So for PdTe (NiAs type), we're looking for the pressure where the maximum zone-centre phonon frequency without LO shift comes out at 201.4 cm⁻¹, within 0.7 cm⁻¹. The runs are PET-OMAD-S, done in UPET. The choices are 0, 1, 2 and 3 GPa. Those are the only settings we can run.

First run: 0 GPa. Result: 188.7 cm⁻¹. Too low at the extreme setting. So we can drop that end and look only the other way. 1 GPa is next. The result is 192.9 cm⁻¹.

The straight line through the last two results reaches the target near 3.0 GPa. So next is 3 GPa, the closest we have. That gives 201.8 cm⁻¹. This one is within the tolerance. So we are finished. It took three runs.